# Finding the thickness of a film with (10-10) faces that gives GaAs (wurtzite) the electron affinity we want

We now use CP2K 2026.2 and LDA to find out at what thickness of a film with (10-10) faces the electron affinity of GaAs (wurtzite) comes to 3.7 eV, allowing a tolerance of 0.1 eV. Note for beginners: the structures were not relaxed with the same method. That step was done beforehand with PBEsol. We are limited to a fixed set of settings here, namely 3.5, 6.9, 10.4 and 13.9 Å, so no other values can be chosen.

Our first calculation is at 10.4 Å. The result is 4.1 eV.

Since the result is too high and one point tells us nothing about the direction, we add a run at 6.9 Å. This gives 4.0 eV.

The last step went the right way but not far enough, so we go further, to 3.5 Å. This gives 3.7 eV.

That meets the target: at 3.5 Å the value is 3.7 eV.